**Tuning the mean nearest-neighbour distance of ScS (rock salt) by thickness of a film with (110) faces**

This exercise finds the thickness of a film with (110) faces giving ScS (rock salt) a mean nearest-neighbour distance of 2.510 Å, within 0.001 Å. All runs are PBEsol calculations in GPAW. The choice of settings is limited to 3.6, 5.5, 7.3 and 9.1 Å.

We start at 5.5 Å and obtain 2.501 Å. Too low, but a single point does not tell the direction. The second run, at 9.1 Å, gives 2.510 Å. The value is close enough to the target, so the search ends after two runs.